**Searching crystals that contain scandium for a target band gap**

We want to find, among 10 crystals that contain scandium, one with a band gap of 0.971 eV, give or take 0.030 eV. Candidates are calculated one after another with LDA in FLEUR. The crystal structures were relaxed beforehand with rev-vdW-DF2.

For every candidate, the mean atomic mass is known in advance and is listed below.

| candidate | mean atomic mass (u) |
|---|---|
| ScSnSbTe4 (R3m) | 113.7 |
| ScGe2SbTe5 (P3m1) | 105.6 |
| Sc2Ge2S5 (P-3m1) | 43.9 |
| Sc2Ge2Se5 (P-3m1) | 70.0 |
| Sc2Ge2O5 (P-3m1) | 35.0 |
| ScGaGe2Te5 (P3m1) | 99.8 |
| ScGe2SbS5 (P3m1) | 52.5 |
| Sc2GeSb2Te7 (P-3m1) | 108.3 |
| Sc2Ge2Te5 (P3m1) | 97.0 |
| ScInGeTe4 (R3m) | 106.1 |

Earlier results for crystals that contain scandium show that those with a higher mean atomic mass mostly have a smaller band gap, which guides the choice.

1. Starting with ScGe2SbTe5, the result is 0.417 eV.
2. Since the value is too low, a crystal with a lower mean atomic mass comes next. That is Sc2Ge2Se5, at 70.0 u, and it yields 0.713 eV.
3. The linear estimate from the last two results is a mean atomic mass of about 39.0 u. The closest remaining candidate is Sc2Ge2O5, at 35.0 u, which gives 0.959 eV.

The result meets the target of 0.971 eV, so this is the crystal we wanted.